## Target substitution energy in lead-doped crystals

This search looks for a substitution energy of 2.23 eV, within 0.30 eV, among 15 lead-doped crystals. Each candidate is calculated in turn, using PET-OMat-S in UPET.

For each candidate, the distance to the site's neighbours is known from earlier calculations. The table shows these values.

| candidate | crystal structure | defect | mean distance to neighbours (Å) |
|---|---|---|---|
| Li2MgBi | P4/mmm | Pb-doped, cell of 32 atoms | 3.10 |
| In4Sb3As | P-43m | Pb-doped, cell of 32 atoms | 2.94 |
| InCuTe2 | I-42d | Pb-doped, cell of 32 atoms | 3.05 |
| InBN2 | P-4m2 | Pb-doped, cell of 32 atoms | 2.19 |
| TaWMoN3 | R3 | Pb-doped, +0.75% biaxial strain in the (0001) plane, cell of 24 atoms | 2.46 |
| ScBiTeO2 | I4mm | Pb-doped, cell of 25 atoms | 2.49 |
| In | bcc | Pb-doped, cell of 32 atoms | 3.37 |
| Mg2CuAgAs2 | P-4m2 | Pb-doped, cell of 24 atoms | 2.91 |
| Ga2Ag2TeS3 | C2 | Pb-doped, cell of 32 atoms | 2.84 |
| Hf2Ta3NbC6 | P2/m | Pb-doped, cell of 24 atoms | 2.39 |
| MnPt3 | Cu3Au type | Pb-doped, cell of 32 atoms | 2.87 |
| In5As2P3 | Imm2 | Pb-doped, cell of 30 atoms | 2.73 |
| In2AsP | R3m | Pb-doped, cell of 28 atoms | 2.74 |
| Cr2CdSe4 | spinel | Pb-doped, cell of 28 atoms | 2.89 |
| Al7GaN8 | Cmmm | Pb-doped, cell of 32 atoms | 2.24 |

The choice follows a trend seen in earlier results for lead-doped crystals. When the distance to the site's neighbours is larger, the substitution energy is mostly lower.

1. First candidate: Pb-doped InCuTe2. Result: 0.73 eV.
2. Too low. We pick a candidate with a smaller distance to the site's neighbours, Pb-doped Ga2Ag2TeS3 (2.84 Å). The result is 1.28 eV.
3. A straight line through the last two results puts the target at a distance to the site's neighbours of about 2.48 Å. Among those left, Pb-doped ScBiTeO2 comes nearest (2.49 Å). It gives -0.19 eV.
4. Against the rule of thumb, Pb-doped ScBiTeO2 moved away from the target. Other factors than distance to the site's neighbours matter too. We go on. Being below the target, this result points to a smaller distance to the site's neighbours. Pb-doped InBN2, with 2.19 Å, was therefore calculated next and gives 2.39 eV.

The search is complete. This is the crystal it was looking for.